## Screening films with (110) faces that contain tin for a chosen ionisation energy

Our task is to find, among 10 films with (110) faces that contain tin, a crystal whose ionisation energy equals 4.143 eV within 0.200 eV. Calculations with PBE in CP2K are carried out for one candidate at a time. The crystal structures used here had previously been relaxed with PBEsol. The band gap of each candidate is known from earlier calculations and is listed in the following table.

```
candidate,crystal structure,film,band gap (eV)
Sn3TeSe3S2(110),–,"8 Å, Te at the surface",0.39
Sn3Se3S2O(110),–,"8 Å, O at the surface",0.62
SnSiO4(110),C222_1,10.2 Å,2.47
Sn4Pb2Te3Se3(110),P2/m,11.3 Å,0.23
GeSnO4(110),I4_1md,9.2 Å,1.62
HfSnS4(110),Imma,10.2 Å,1.12
ScAuSn(110),half-Heusler,4.5 Å,0.34
SnSeS(110),–,"8 Å, S at the surface",0.69
Sn4PbSe5(110),I4/mmm,9.0 Å,0.22
TiSnSe4(110),Imma,7.8 Å,0.28
```

For films with (110) faces that contain tin, earlier results indicate that the ionisation energy is mostly higher where the band gap is larger. The choice of candidate is guided accordingly.

1. The search starts at Sn3TeSe3S2(110), whose calculated ionisation energy is 5.453 eV.
2. The value lies above the target, which points to a crystal with a smaller band gap. For Sn4PbSe5(110), with 0.22 eV, the result is 4.036 eV.

The value is within the tolerance of the target, and this crystal is the one sought.